The target was a volume per atom of 11.557 Å³ for Al3Ga2InN6 (Cm), within 0.050 Å³, reached by varying the pressure. The calculations used MACE-MPA-0 in MACE 0.3.16. Runs were possible only at 0, 4, 8 and 16 GPa.

At 0 GPa, the first run gave 11.806 Å³. It is known that pressure lowers the volume per atom. Because the current value was too high, 8 GPa was chosen next. It gave 11.285 Å³.

The last two results, joined by a straight line, pointed to about 3.8 GPa. The nearest setting was 4 GPa, which gave 11.533 Å³. That met the target of 11.557 Å³ within the tolerance, which closed the search.